Among 17 crystals that contain lanthanum, one with a formation energy of -2.9649 eV/atom, within 0.1000 eV/atom, was sought by calculating candidates in sequence with VASP 6.6.1 and PBEsol.

I list below the volume per atom of the candidates, as known from earlier calculations.

```
candidate     structure  volume per atom (Å³)
LaTaGe2O6        P4/mmm                  15.3
La2YScO6          P-3m1                  15.8
La2CuP2Se         P-6m2                  29.5
LaYTi2Se6         Fm-3m                  23.2
La3Rh3Sn2Sb        Amm2                  22.2
Ba2LaTaO6        P4/mmm                  16.4
SrLaCd4           F-43m                  25.6
LaRhSn            P-62m                  22.3
LaFePO           P4/nmm                  15.8
BaLaCd4           F-43m                  26.8
LaLuN2           P4/mmm                  15.8
LaScO3            P-3m1                  13.4
La2TiCuO6         Fm-3m                  11.8
LaPb3        Cu3Au type                  29.1
NaLaO2         I4_1/amd                  16.1
La2SiGeO7            Cm                  15.2
La2Sc2SiGe         I4mm                  24.6
```

Among crystals that contain lanthanum, a larger volume per atom has mostly gone with a higher formation energy in earlier results. This guided the choice of candidates.

A first calculation for LaScO3 gave -3.4177 eV/atom. To bring the value up, I chose La2YScO6, whose volume per atom is larger at 15.8 Å³. Its result was -3.2266 eV/atom. The value was too low. Ba2LaTaO6 has a larger volume per atom (16.4 Å³) and gave -2.9217 eV/atom. With this result inside the tolerance, this crystal is the one sought, found after three runs.